Which of 12 crystals of three elements has a longitudinal speed of sound of 9.07 km/s, within 0.20 km/s? We calculated the longitudinal speed of sound for one candidate at a time with SCAN in VASP.

From earlier calculations, the candidates have the following volumes per atom:

```
candidate         structure  volume per atom (Å³)
YRuBi          half-Heusler                 23.98
Ca4TeS3               Pm-3m                 25.43
CsHgCl3    cubic perovskite                 29.96
NaLi2As             Heusler                 16.22
MgTiO3     cubic perovskite                 11.06
Al4As3P               P-43m                 22.19
PbZrO3     cubic perovskite                 14.34
BaTiS3                  R3m                 22.71
Al2SbAs               P-4m2                 25.96
Al3SbAs2               P3m1                 24.91
La3PbC                Pm-3m                 28.44
GaB3P4                P-43m                 13.56
```

For crystals of three elements, earlier results show that a larger volume per atom mostly goes with a lower longitudinal speed of sound. The choice of candidate follows this.

The first candidate is Ca4TeS3, with a longitudinal speed of sound of 5.83 km/s. Below the target, hence a smaller volume per atom: PbZrO3, with 14.34 Å³, gives 5.98 km/s. That is too low, so next is a crystal with a smaller volume per atom: MgTiO3, at 11.06 Å³. It gives 9.67 km/s. Linearly, the target should lie at a volume per atom of about 11.59 Å³. The nearest remaining crystal is GaB3P4 (13.56 Å³), which gives 9.11 km/s. This is the crystal sought, so the search ends here.